Adjustment of thickness of a film with (11-20) faces for a prescribed mean nearest-neighbour distance of NbVN2 (P-6m2)

Calculations with PBEsol in VASP 6.6.1 were used to determine the thickness of a film with (11-20) faces at which the mean nearest-neighbour distance of NbVN2 (P-6m2) reaches 2.012 Å, within 0.004 Å. No settings other than 4.3, 5.7, 7.2 and 8.6 Å were considered in the calculations.

At 7.2 Å, the first run yields 1.999 Å. The value is too low. Since one run does not show which way to go, a second run is made at 5.7 Å. It gives 1.966 Å. As the last step led away from the target, 8.6 Å is tried instead, on the other side, giving 2.010 Å. This value lies within the tolerance, so the search was concluded after three runs.